# A target maximum atomic spin moment among crystals of space group Cmmm

We want a crystal with a maximum atomic spin moment of 0.775 μB, to within 0.080 μB, from a list of 15 crystals of space group Cmmm. The calculations, with WC in SIESTA, go one candidate at a time. The atomic positions and cell shapes come from an earlier relaxation with PBE, a different method from the one used for the values themselves. For each of the candidates, the density of states near the Fermi level is known from previous calculations:

```
candidate   DOS within 0.2 eV of the Fermi level (states/eV per atom)
MnRu3                                                           1.771
Fe5CuPt2                                                        0.799
CoNiPdPt                                                        1.226
NiCuF4                                                          0.795
Fe5NiPt2                                                        0.848
Al2CoCuRu2                                                      0.833
VWO4                                                            0.459
MnFe3                                                           0.984
Fe5Pt2Ru                                                        1.345
Fe5Pt2Os                                                        1.247
Fe3Co2Ni                                                        0.964
TiTaO4                                                          0.532
TiCrO4                                                          0.261
TiRuO4                                                          0.584
Fe3Pd                                                           0.792
```

For crystals of space group Cmmm, earlier results suggest a useful rule: where the density of states near the Fermi level is higher, the maximum atomic spin moment is mostly larger too. This helps decide which candidate to try.

We start with CoNiPdPt. Its maximum atomic spin moment is 1.926 μB. Too high, so we move to a lower density of states near the Fermi level. The choice is TiRuO4, whose density of states near the Fermi level is 0.584 states/eV per atom, and its result is 0.782 μB. With this, the target of 0.775 μB is met within the tolerance, and the search among the crystals is over.